### Finding the pressure that gives Au (fcc) a chosen product of resistivity and mean free path

Let's find the pressure at which the product of resistivity and mean free path of Au (fcc) hits 8.293 ×10⁻¹⁶ Ω m², within 0.010 ×10⁻¹⁶ Ω m². We use the unnamed code with PBEsol for each run. Keep in mind that runs are possible only at 0, 2, 4 and 8 GPa, and at no other setting.

At 4 GPa, our first calculation comes out at 8.234 ×10⁻¹⁶ Ω m². Too low so far, and one run doesn't tell us the direction. We try 8 GPa next and get 8.136 ×10⁻¹⁶ Ω m². The linear estimate from the last two runs is about 1.6 GPa. We take 2 GPa, the nearest setting we have, which gives 8.289 ×10⁻¹⁶ Ω m². We can stop here. The run at 2 GPa gives 8.289 ×10⁻¹⁶ Ω m², close enough to 8.293 ×10⁻¹⁶ Ω m², and the search took three runs.